We search for the pressure that brings the volume per atom of Ga3InSe3S (P3m1) to 24.08 Å³. The tolerance is 0.10 Å³. All runs use PBE+D3(BJ) in GPAW. Runs are possible only at 0, 1, 2, 3 and 4 GPa.

The search begins with a run at 4 GPa, which gives 22.58 Å³. The value so far is too low. We know that pressure lowers the volume per atom. This points to 2 GPa as the next setting. It gives 23.49 Å³.

A straight line through the two latest points suggests 0.7 GPa. Running at 1 GPa, as close as the settings allow, gives 24.08 Å³. This is close enough to the target of 24.08 Å³. The search is complete.